Tuning the density of SrPtGe3 (I4mm) by varying the biaxial strain in the (001) plane

The task is to find the biaxial strain in the (001) plane at which SrPtGe3 (I4mm) has a density of 8.23 g/cm³, within 0.02 g/cm³. For this, calculations are made with PET-OMat-S in UPET 0.3.1. Calculations can be run only at the following settings: -4.5, -3, -1.5 and 0 %.

The search is started at 0 %, where 7.86 g/cm³ is obtained. A value that is too low has been obtained. As stretching a crystal usually lowers its density, the next run is made at −1.5 %. This run yields 7.98 g/cm³. By a linear estimate through the last two points, about −4.6 % would be needed. The run is therefore made at −4.5 %, the nearest available setting, and gives 8.22 g/cm³. The target is therefore met within the tolerance, and the search ends here after three runs.

A complete list of the runs, in the order in which they were made, is given below.

\begin{tabular}{lr}
\hline
strain (\%) & density (g/cm³) \\
\hline
0 & 7.86 \\
-1.5 & 7.98 \\
-4.5 & 8.22 \\
\hline
\end{tabular}